## The pressure that gives Ga3In2P5 (R3m) a chosen minimum direct gap

Runs with PBEsol0 in the unnamed plane-wave code search for the pressure that brings the minimum direct gap of Ga3In2P5 (R3m) to 2.45 eV, within 0.01 eV. All crystals were relaxed with PBEsol first. The available settings are 0, 2, 4 and 6 GPa, and nothing in between can be run.

Run one: 0 GPa, giving 2.28 eV. Run one took an extreme setting and fell short. Settings on one side are all that is left. Trying 2 GPa gives 2.36 eV. A straight line through the last two runs reaches the target near 4.3 GPa. The nearest available setting is 4 GPa, which gives 2.42 eV. That step moved toward the target, not far enough. A run at 6 GPa yields 2.46 eV. That is within the tolerance of the target, so the search ends. By interpolation between runs, about 5.50 GPa would give exactly 2.45 eV.